**Crystals of space group I4/mmm that contain silicon with a given density**

The search seeks, among 14 crystals of space group I4/mmm that contain silicon, one with a density of 6.836 g/cm³ to within 0.100 g/cm³, calculating each candidate in turn with PBE in Quantum ESPRESSO. The mean atomic mass of each candidate is already known:

\begin{tabular}{lr}
\hline
candidate & mean atomic mass (u) \\
\hline
NiSi2 & 38 \\
HfMo2Si2 & 85 \\
MoSi2 & 51 \\
VSi2 & 36 \\
Co4RuSi10 & 41 \\
YRu2Si2 & 69 \\
LaCo2Si2 & 63 \\
LaNi2Si2 & 62 \\
CoPt2Si6 & 69 \\
ScCo2Si2 & 44 \\
Ni2Si & 48 \\
CaCu2Si2 & 45 \\
ScNi2Si2 & 44 \\
Si2Sn & 58 \\
\hline
\end{tabular}

Earlier results for crystals of space group I4/mmm that contain silicon show that those with a higher mean atomic mass mostly have a higher density, which guides the choice of candidates. MoSi2 is taken first and gives 6.209 g/cm³. To raise the result, Si2Sn, with a higher mean atomic mass of 58 u, is calculated next: 4.903 g/cm³. The value for Si2Sn runs against the expected trend, and mean atomic mass alone does not determine the outcome. Since the value is too low, YRu2Si2 follows, with its higher mean atomic mass of 69 u. The result is 6.894 g/cm³. It is thus the crystal sought, found after three runs.